The aim was to find the strain along [001] under uniaxial stress at which the volume per atom of MgHf2O5 (Cmcm) reached 13.07 Å³, within 0.01 Å³. Each run was a PBEsol calculation in VASP 6.6.1. The calculations could be set up only at the following settings: 0, +0.75, +1.5 and +2.25 %.

The first calculation was done at +0.75 % and gave 13.12 Å³. The value so far was too high. Since stretching a crystal usually gives it more volume, the next run used 0 %, which gave 13.06 Å³. The result matched the target of 13.07 Å³ within the tolerance, and no further runs were made. By interpolation between the runs, the value would be exactly 13.07 Å³ at about +0.125 %.